At which pressure does the lattice parameter a of SiGe5 (I-4m2) come to 3.95 Å, within 0.01 Å? We answer this with PBEsol calculations in GPAW 26.7.0. Calculations are only available at the following settings: 0, 1.5, 3 and 4.5 GPa.

The starting point is 0 GPa, with a result of 4.00 Å. The value so far is too high. Since pressure usually shortens the lattice parameters, the next setting to try is 3 GPa, which gave 3.95 Å. That falls within the tolerance, which finishes the search after two runs.